The task is to find the pressure at which LiH2N (I-4) has a band gap of 3.964 eV, to within 0.030 eV. The calculations use PBEsol in VASP. We can only run the calculation at the following settings: 0, 2, 4 and 6 GPa.

The starting run at 0 GPa comes out at 3.286 eV. With the first run at one end of the range giving too low a value, the search can only continue toward the other end. The next step is 2 GPa, which yields 3.533 eV. A straight line through the last two runs reaches the target at about 5.5 GPa. The nearest setting available is 6 GPa, and it gives 3.948 eV. This is close enough to 3.964 eV, so the search is complete after three runs.

The following table summarises the runs discussed so far, from first to last.

```
pressure (GPa),band gap (eV)
0,3.286
2,3.533
6,3.948
```